### Finding the biaxial strain in the (11-20) plane that gives GaN (wurtzite) a target minimum direct gap

The goal is the biaxial strain in the (11-20) plane that brings the minimum direct gap of GaN (wurtzite) to 1.696 eV, within 0.030 eV. We calculate with PBEsol in VASP 6.6.1. A run is possible at 0, +1.2, +2.4 and +3.6 %, and at no setting in between or beyond.

Starting at 0 %, the calculation gives 1.901 eV. A value that is too high at the outermost setting leaves only one direction open. The search therefore tries +1.2 % next and obtains 1.694 eV. The result is close enough to the target, and no further run is needed. Interpolating the results, we estimate that exactly 1.696 eV occurs at about +1.19 %.